The task is to pick, from 10 crystals that contain tungsten, a crystal whose density is 6.43 g/cm³, give or take 0.30 g/cm³. Each candidate is calculated in turn with PET-MAD-S 1.6, using UPET.

We already know the mean atomic mass of every candidate. It is shown in the table below.

```
candidate	mean atomic mass (u)
WSiC2 (P6_3mc)	59.0
WMo3N4 (P-3m1)	66.0
V2W2Si5Ge3 (Pm)	69.0
RuWN (P4/nmm)	99.6
WN2 (Fd-3m)	70.6
Ta2W2Si5Ge3 (Pm)	90.7
W3MoO12 (P4/mmm)	52.5
NbW2 (Fmmm)	153.5
V2W3 (C2/m)	130.7
TiWC2 (R-3m)	63.9
```

When we choose among the candidates, a pattern from earlier results helps. In crystals that contain tungsten, those with a higher mean atomic mass mostly also have a higher density.

We start with WSiC2, whose density comes out as 8.60 g/cm³.

To bring the value down, a crystal with a lower mean atomic mass is needed. W3MoO12, with a mean atomic mass of 52.5 u, gives 6.38 g/cm³.

This lies close enough to 6.43 g/cm³, so the search ends with this crystal after two runs.